Screening crystals that contain selenium for a target minimum direct gap

To find a minimum direct gap of 0.64 eV within 0.02 eV among 10 crystals that contain selenium, we calculated the candidates one at a time with PBE+D3(BJ) in SIESTA.

The table below gives the known mean atomic mass of each candidate.

```
candidate    structure  mean atomic mass (u)
SnSe2           P6_3mc                  92.2
GaInSe2         Pmn2_1                  85.6
MgHgTeSe          Pmm2                 107.9
Ga4Te2SeS           Pm                  80.6
Mg3Ag2Se4        P-43m                  67.2
Zn2Cd2SeS3        P3m1                  66.3
Na2Sb2TeSe3         Pm                  81.8
ZnBi2Se4          R-3m                 114.2
GaIn3Se4          P3m1                  91.3
GaInSe2         P6_3mc                  85.6
```

The choice is guided by earlier results for crystals that contain selenium, where the minimum direct gap is mostly smaller when the mean atomic mass is higher.

We start with GaInSe2 (Pmn2_1), which gives 0.43 eV. Too low. We move to a lower mean atomic mass and try Mg3Ag2Se4 (67.2 u), which gives 0.95 eV. A linear estimate from the last two results points to a mean atomic mass of about 78.2 u. The closest remaining candidate is Ga4Te2SeS, at 80.6 u, and it gives 0.63 eV. That fits, so the search stops with this crystal.